The task is to find which of 10 films with (100) faces has a minimum direct gap of 2.882 eV, within 0.100 eV. The minimum direct gap is calculated with r2SCAN in the unnamed plane-wave code, one candidate at a time. For each candidate, the mean nearest-neighbour distance is already known from previous calculations, and the table below gathers them.

\begin{tabular}{lrrr}
\hline
candidate & crystal structure & film & mean nearest-neighbour distance (Å) \\
\hline
TiSiO4(100) & Cmmm & 15.7 Å & 1.7882 \\
CdHgS2(100) & Pna2\_1 & 7.2 Å & 2.4667 \\
PbO2(100) & Pbcn & 7.6 Å & 2.1065 \\
ThSO(100) & P4/nmm & 7.9 Å & 2.4830 \\
Sr2ZnAsP(100) & Cmc2\_1 & 6.3 Å & 2.6412 \\
ThHfSi2O8(100) & I-4m2 & 6.9 Å & 1.7261 \\
LaTaSiGeO8(100) & I-4m2 & 10.4 Å & 1.7737 \\
Zn4BeTe2Se3(100) & Imm2 & 4.0 Å & 2.3659 \\
KAg2AsO4(100) & I-42m & 8.8 Å & 1.9659 \\
ZrGeO4(100) & C2/m & 11.2 Å & 1.8533 \\
\hline
\end{tabular}

In earlier results for films with (100) faces, the crystals whose mean nearest-neighbour distance is larger mostly have a minimum direct gap that is smaller. This trend guides the choice.

We begin with Sr2ZnAsP(100) and obtain 0.581 eV. The result lies below the target. We therefore turn to a crystal with a smaller mean nearest-neighbour distance, namely PbO2(100) (2.1065 Å), and obtain 0.794 eV. The value falls short, so we pick LaTaSiGeO8(100), whose mean nearest-neighbour distance is smaller at 1.7737 Å. It yields 3.107 eV. A linear estimate from the last two results places the target near a mean nearest-neighbour distance of 1.8061 Å. The closest candidate left is TiSiO4(100), with 1.7882 Å. It yields 1.325 eV. The search therefore finishes without finding the crystal it was meant to find. From the values obtained and the rule behind the choice of candidates, one expects that crystal to have a mean nearest-neighbour distance in the range from 1.7737 Å to 1.7882 Å. The candidates still untried all lie outside this range. The closest value seen so far is 3.107 eV, obtained for LaTaSiGeO8(100).